The aim is to find, among 10 crystals that contain lithium, a crystal whose band gap is 2.439 eV within 0.100 eV. We calculate one candidate after another, using vdW-DF-C09 in SIESTA.

From earlier calculations, the mean nearest-neighbour distance of each candidate is already known, and the table below lists these values.

\begin{tabular}{lrr}
\hline
candidate & structure & mean nearest-neighbour distance (Å) \\
\hline
Sr3Li4PbN4 & I-42m & 2.175 \\
LiFeAs2O7 & C2 & 1.773 \\
SrLiN & P4\_2/mmc & 2.180 \\
LiAg & CsCl type & 2.688 \\
LiSbS2 & P4/mmm & 2.646 \\
Li2BiSbS4 & Pmma & 2.690 \\
Li3Bi & P6\_3/mmc & 2.777 \\
LiGaAs2O7 & C2 & 1.770 \\
LiAlAs2O7 & C2 & 1.756 \\
LiInO2 & P6\_3/mmc & 1.906 \\
\hline
\end{tabular}

Previous results for crystals that contain lithium point to a simple trend, in which those with a larger mean nearest-neighbour distance mostly have a smaller band gap. The choice of candidates follows this trend. For the first candidate, LiAg, the calculation gives 0.000 eV. The result is below the target, so we pick a crystal with a smaller mean nearest-neighbour distance. LiAlAs2O7, at 1.756 Å, gives 2.856 eV. From the last two results, a straight line reaches the target at a mean nearest-neighbour distance of about 1.892 Å. We take LiInO2 (1.906 Å), the nearest remaining candidate, and get 1.756 eV. A linear estimate from the last two results places the target near a mean nearest-neighbour distance of 1.813 Å. The closest remaining candidate is LiFeAs2O7, at 1.773 Å, which gives 0.459 eV. The result for LiFeAs2O7 moved away from the target, against the rule of thumb, so the mean nearest-neighbour distance is not all that counts. We carry on with the search. To bring the result up, we choose LiGaAs2O7, whose mean nearest-neighbour distance is smaller at 1.770 Å. The calculation gives 2.412 eV. This is the crystal we were looking for, and the search ends here.